The volume per atom of KF (rock salt) was calculated with ABINIT at the PBE level for several values of the pressure, until a value of 17.9 Å³ was reached within 0.2 Å³. The available settings are restricted to 0, 4, 8 and 12 GPa.

The first calculation, performed at 0 GPa, yielded 19.9 Å³. The value obtained so far was too high. Since pressure lowers the volume per atom, the search moved to 8 GPa, which gave 16.6 Å³. A linear estimate from the previous two runs suggests 4.8 GPa. Accordingly, 4 GPa was chosen as the nearest available setting, yielding 17.9 Å³. This is within the tolerance, and the search was therefore ended.